Among 14 crystals that contain phosphorus, we look for one whose maximum zone-centre phonon frequency without LO shift comes to 940.0 cm⁻¹, allowing 30.0 cm⁻¹ either way. We calculate the maximum zone-centre phonon frequency without LO shift with PET-MAD-S 1.6 in UPET 0.3.1, one crystal at a time.

Here are the candidates together with their bulk moduli, taken from earlier calculations.

```
candidate          bulk modulus (GPa)
Sc3GaP4 (Cm)                       72
AlGa2P2N (Cm)                     101
GaIn4As2P3 (R3m)                   62
InP (zinc blende)                  64
HfP2S6 (Fdd2)                      13
In3SbAsP (Cm)                      54
In2CuPS2 (I-4m2)                   68
Al2AsP (Cm)                        73
Al2GaP3 (P3m1)                     80
GaIn4Sb2P3 (R3m)                   54
AlGa4P5 (I-4m2)                    78
AlGa3Sb3P (Pmm2)                   56
AlGaSbP (R3m)                      62
B2PN (P3m1)                       225
```

Earlier results for crystals that contain phosphorus show that those with a higher bulk modulus mostly have a higher maximum zone-centre phonon frequency without LO shift as well. We can use this to guide our choice among the candidates. Our first choice is Sc3GaP4, and the calculation gives 356.8 cm⁻¹. Since the value is too low, a crystal with a higher bulk modulus is chosen next. This is B2PN, with 225 GPa, and it gives 1001.2 cm⁻¹. Since the value exceeds the target, the next candidate should have a lower bulk modulus. The calculation for AlGa2P2N, whose bulk modulus is 101 GPa, gives 648.2 cm⁻¹. The search has now run its course without finding the crystal it was looking for. Based on the results and the rule we followed, the bulk modulus of that crystal should lie between 101 GPa and 225 GPa. The remaining candidates all lie outside this range. For reference, the closest result was that of B2PN, at 1001.2 cm⁻¹.